To find a crystal among 13 crystals that contain aluminium with a maximum zone-centre phonon frequency without LO shift of 672 cm⁻¹ (within 20 cm⁻¹), candidates were calculated one after another at the PET-OMat-S level using UPET. Table entries below give the bulk modulus of each candidate as known from earlier calculations.

```
candidate     structure  bulk modulus (GPa)
TiAl2Ag             R3m                92.2
AlGaIn2Sb4           Pm                40.6
Al2MoO6           P-31m               227.0
LaMgAlAu          F-43m                60.5
Ti2Al9Ni2Cu2       P3m1               103.6
AlGa4Sb5            I-4                46.7
Al2CO             P-4m2               150.0
AlIn5Sb3As3        P3m1                42.3
Ti2AlW           P4/mmm               139.2
Al2PN                Cm               119.0
AlGa3Sb2As2        P3m1                49.8
SrAlGaS4         P4/nbm                33.6
TiAlC2             R-3m               209.2
```

The choice among the candidates is guided by earlier results for crystals that contain aluminium, in which a higher bulk modulus mostly came with a higher maximum zone-centre phonon frequency without LO shift.

Calculated first, Al2MoO6 has a maximum zone-centre phonon frequency without LO shift of 793 cm⁻¹.

The value lies above the target, and the next candidate, TiAlC2, has a lower bulk modulus of 209.2 GPa. It yields 689 cm⁻¹.

This crystal is therefore the one that was looked for, and the search ends after two runs.